Using HSE06 in VASP 6.6.1, we calculate the band gap of 11 crystals of space group P-4m2 that contain arsenic one at a time until we find one at 1.219 eV, within 0.080 eV. The crystal structures were relaxed beforehand with r2SCAN, a different method from the one used for these values. To guide the choice, the table gives the mean atomic mass of every candidate, which we already have.

| candidate | mean atomic mass (u) |
|---|---|
| B2AsN | 27.64 |
| Al7GaAs8 | 53.62 |
| In3AgAs2Te2 | 107.17 |
| Ga3AsP2 | 57.67 |
| AlGa2InAs4 | 72.62 |
| Ga2BiAs | 105.84 |
| In3AsP2 | 80.22 |
| GaInBiAs | 117.11 |
| Al3AsP2 | 36.30 |
| Sc3AgAs2Te2 | 80.97 |
| AlGaIn2Sb2As2 | 89.96 |

Within crystals of space group P-4m2 that contain arsenic, earlier results link a higher mean atomic mass to a smaller band gap in most cases. This relation shapes the choice of candidates.

For the first candidate, AlGaIn2Sb2As2, the result is 0.725 eV. This falls short of the target. A candidate with a lower mean atomic mass is needed, and AlGa2InAs4, with a mean atomic mass of 72.62 u, gives 1.266 eV. With this value inside the tolerance, the search is complete and this crystal is the answer.